At which biaxial strain in the (11-20) plane does ZnO (wurtzite) attain a density of 5.56 g/cm³, within 0.02 g/cm³? The question was addressed by a series of PBE calculations in GPAW 26.7.0. The runs are restricted to the settings -3, -1.5, 0, +1.5 and +3 %.

An initial calculation at 0 % resulted in 5.48 g/cm³.

It is known that stretching a crystal usually lowers its density. Because the current value is too low, −1.5 % was chosen next, and it yielded 5.55 g/cm³. This lies within the tolerance, and the search was completed.